**Locating the wanted band gap among crystals that contain gallium**

Goal: a band gap of 0.93 eV, within 0.10 eV, among 13 crystals that contain gallium. One candidate per run, calculated with PBE in GPAW. The structures were relaxed beforehand with PBEsol. The following table gives the mean atomic mass of every candidate, known in advance.

```
candidate        structure  mean atomic mass (u)
GaInPt        half-Heusler                126.54
GaBAs2               P-4m2                 57.59
ScGaO3                 R-3                 32.54
AlGaInN3              P2_1                 42.26
LiGa3Tl3Bi            P4mm                129.78
GaFe2               P6/mmm                 60.47
AlGaInN3                Cm                 42.26
Al2GaAu3S6              Cm                 75.58
AlGa3As3P               Pm                 61.49
Al2GaInN4              I-4                 36.82
YScTa2Ga4As4          C222                 89.53
YGa3Ni                Cmmm                 71.35
YGa2InO6                R3                 43.92
```

In earlier results on crystals that contain gallium, mean atomic masses and band gaps mostly move in opposite directions, a higher mean atomic mass going with a smaller band gap. The search relies on this. The first candidate is Al2GaInN4, with a band gap of 2.12 eV. This is too high, so the next candidate has a higher mean atomic mass: AlGa3As3P, with 61.49 u. It gives 0.97 eV. AlGa3As3P meets the target with 0.97 eV.